Calculations with PBE, performed in VASP 6.6.1, are used to find the pressure that brings the mean nearest-neighbour distance of NbO2 (I4_1/amd) to 2.0103 Å within 0.0010 Å. Runs can be carried out at 0, 3, 6 and 9 GPa and at no other settings.

Starting at 0 GPa, the calculation yields 2.0173 Å. The last value was found to be too high. This points to the side of 3 GPa, because pressure usually brings the atoms closer together, and a value of 2.0097 Å was obtained with that setting. Since the deviation from 2.0103 Å is within the tolerance, this setting was accepted and the search was terminated after two runs. Interpolating between the results, a value of exactly 2.0103 Å corresponds to a setting of approximately 2.76 GPa.